On the biaxial strain in the (11-20) plane required for a chosen minimum direct gap in Al2GaInN4 (P3m1)

Using Quantum ESPRESSO 7.5 at the PBEsol level, we search for the biaxial strain in the (11-20) plane at which Al2GaInN4 (P3m1) attains a minimum direct gap of 0.663 eV, to within 0.010 eV. The search is restricted to the discrete settings -1, 0, +1 and +2 %.

The search begins at 0 %, where the value is 0.895 eV.

As the result lies above the target and the direction of change is not yet known, a second calculation is carried out at +2 %. It gives 0.664 eV. Agreement with 0.663 eV is thus achieved within the tolerance, concluding the search after two runs.